# Selecting among crystals of space group P3m1 by maximum zone-centre phonon frequency without LO shift

Among 10 crystals of space group P3m1, we look for one with a maximum zone-centre phonon frequency without LO shift of 652 cm⁻¹, to within 10 cm⁻¹. Candidates are calculated one after another with PBE in the unnamed plane-wave code.

From earlier calculations, the candidates have the following bulk moduli:

```
candidate,bulk modulus (GPa)
AlGaBAs3,74.95
ZnCd5SeS5,52.90
Al3NiPt,140.39
MgBe3O4,169.99
HfVWC3,290.32
SiGe4Sn,57.05
RbTlSnF6,18.94
Mg4SiSn3As8,44.36
CaTiSeO2,100.20
MgZn2Se3,51.89
```

Earlier results for crystals of space group P3m1 show that those with a higher bulk modulus mostly have a higher maximum zone-centre phonon frequency without LO shift. This guides the choice of the next candidate.

Starting with RbTlSnF6, the maximum zone-centre phonon frequency without LO shift comes out as 520 cm⁻¹. Too low, so we move to a higher bulk modulus. For AlGaBAs3, with 74.95 GPa, the result is 613 cm⁻¹. The linear estimate from the last two results places the target near a bulk modulus of 98.44 GPa. The closest candidate left is CaTiSeO2 (100.20 GPa), which yields 598 cm⁻¹. For CaTiSeO2, the result lies further from the target than before. This shows that the bulk modulus does not determine everything. To raise the result, a candidate with a higher bulk modulus is needed, and Al3NiPt (140.39 GPa) is calculated next, giving 368 cm⁻¹. The result for Al3NiPt moved away from the target, against the rule of thumb. So the bulk modulus is not all that counts, and the search goes on. Since the result falls short of the target, the next candidate should have a higher bulk modulus. This is HfVWC3 (290.32 GPa), which gives 649 cm⁻¹. Its value matches the target of 652 cm⁻¹ within the tolerance, so this is the crystal we were looking for.